Finding the share of As replaced by Sb at which Al2Ga3As4P (Cm) reaches a target mean nearest-neighbour distance

Question: at which share of As replaced by Sb does the mean nearest-neighbour distance of Al2Ga3As4P (Cm) reach 2.52 Å, within 0.01 Å? Calculations with PET-OMat-S in UPET answer it. Runs are possible only at 0, 25, 50, 75 and 100 %.

The first try uses 100 % and yields 2.57 Å.

The first run sits at an end of the available range, and its value is too high. This leaves settings on one side only. The next run uses 75 % and gives 2.52 Å.

That is within the tolerance. The search ends after two runs.